Which biaxial strain in the (0001) plane gives CrNi3 (R-3m) a Fermi velocity of 2.62 ×10⁵ m/s, within 0.01 ×10⁵ m/s? To find out, we ran PBE calculations in Quantum ESPRESSO at several settings. We were able to run the calculations at -3.6, -2.4, -1.2 and 0 %, and at no other settings.

We begin at 0 %, which yields 2.43 ×10⁵ m/s.

Since the value from the first run is too low and that run already used the end of the range, every remaining candidate lies on one side. The next candidate, -2.4 %, gives 2.62 ×10⁵ m/s.

The search is therefore complete after two runs.